# Candidate selection for a required volume per atom among crystals that contain aluminium

Which of 16 crystals that contain aluminium has a volume per atom of 18.8 Å³, within 0.7 Å³? Candidates are calculated one by one, using optB88-vdW in CP2K. Each candidate's mean atomic mass is known in advance, as shown here.

| candidate | mean atomic mass (u) |
|---|---|
| AlGa2N3 (Immm) | 35 |
| AlAuTe2 (P-3m1) | 120 |
| Al7Sb2P5 (R3m) | 42 |
| Al5GaInAs6P (Cm) | 57 |
| AlSb (wurtzite) | 74 |
| Al2SeS (P6_3mc) | 41 |
| K2NaAlF6 (Fm-3m) | 24 |
| Al2TeSe2 (R3m) | 68 |
| Al3Ag (Cu3Au type) | 47 |
| AlIn (R-3m) | 71 |
| YAl2 (cubic Laves) | 48 |
| AlGaIn2Sb4 (Pm) | 102 |
| AlCu2BS4 (I-4) | 37 |
| AlRh (CsCl type) | 65 |
| AlSb (rock salt) | 74 |
| ScAl (CsCl type) | 36 |

Past results for crystals that contain aluminium suggest that a higher mean atomic mass mostly means a larger volume per atom, and this is used to guide the search.

1. We began with Al5GaInAs6P, which gives 23.9 Å³.
2. The value exceeds the target. We therefore moved to ScAl, whose mean atomic mass is lower at 36 u, and obtained 19.2 Å³.

This crystal fits the target, and the search stops here.